Selecting a crystal by minimum direct gap from among crystals that contain aluminium

Target: a minimum direct gap of 1.16 eV, within 0.10 eV, among 13 crystals that contain aluminium. Candidates are calculated sequentially with r2SCAN in the unnamed code.

The candidates and their volume per atom, as found in earlier calculations, are as follows.

| candidate | volume per atom (Å³) |
|---|---|
| Sc4Al3N7 (C2/m) | 10.1 |
| ScZnAlO4 (Imma) | 10.6 |
| Al2CuPSe2 (I-4m2) | 21.2 |
| Al2Ga3InSb6 (Cm) | 30.1 |
| AlGaIn2AsP3 (Pmm2) | 23.5 |
| TaAlO4 (Pbcn) | 10.0 |
| AlAgS2 (I-42d) | 21.2 |
| AlCu2BSe4 (I-4) | 19.2 |
| Al2CuAsTe2 (I-4m2) | 25.8 |
| Al2O3 (R-3) | 8.9 |
| AlGa4BN6 (P3m1) | 10.3 |
| Y2Al2InN5 (R3m) | 11.7 |
| Al4SbAs3 (P-43m) | 24.4 |

Among crystals that contain aluminium, a larger volume per atom has mostly gone with a smaller minimum direct gap in earlier results. The search uses this to decide which candidate to try. The search starts with Al2Ga3InSb6. Its minimum direct gap comes out at 0.39 eV. Too low. The next choice is Al2CuAsTe2, whose volume per atom of 25.8 Å³ is smaller, and it yields 1.19 eV. That matches the target within the tolerance, and the search stops.